Among 14 films that contain aluminium, one with an ionisation energy of 4.99 eV, within 0.04 eV, is sought. Calculations use SCAN in VASP 6.6.1, for one candidate at a time. These calculations start from structures relaxed beforehand with r2SCAN. The following table lists the band gap of the candidates. All values come from earlier calculations.

| candidate | crystal structure | film | band gap (eV) |
|---|---|---|---|
| GaAlAs2(100) | Pmn2_1 | 8.0 Å | 1.347 |
| Al3Ga2As5(11-20) | R3m | 4.0 Å | 2.046 |
| Al5As3P2(100) | I-4m2 | 7.9 Å | 1.519 |
| InAlN2(010) | Cm | 8.3 Å | 1.339 |
| Al5AsP4(100) | Imm2 | 7.8 Å | 1.733 |
| Al3InN4(010) | Cm | 8.0 Å | 1.904 |
| Al2InSb3(11-20) | P3m1 | 8.9 Å | 0.966 |
| AlIn2AsP2(010) | Cm | 8.2 Å | 1.683 |
| AlIn2As2P(010) | Imm2 | 18.7 Å | 1.192 |
| AlGa2Sb3(11-20) | P3m1 | 8.8 Å | 0.794 |
| InAlSb2(11-20) | P3m1 | 4.5 Å | 1.626 |
| Al6SbAs3P2(010) | Cm | 18.2 Å | 1.612 |
| Al2BAsP2(100) | Imm2 | 3.7 Å | 2.140 |
| Al2GaSb3(11-20) | P3m1 | 4.3 Å | 1.495 |

Among films that contain aluminium, earlier results link a larger band gap to a higher ionisation energy in most cases. This guides the search.

For Al5As3P2(100), the first candidate, the ionisation energy is 5.73 eV. This lies above the target. We therefore try AlGa2Sb3(11-20), whose band gap is smaller, at 0.794 eV. Its result is 4.79 eV. By a straight line through the last two results, the target needs a band gap of about 0.948 eV. We pick Al2InSb3(11-20), whose band gap of 0.966 eV is closest. It gives 4.97 eV. This meets the target of 4.99 eV, so the search ends here.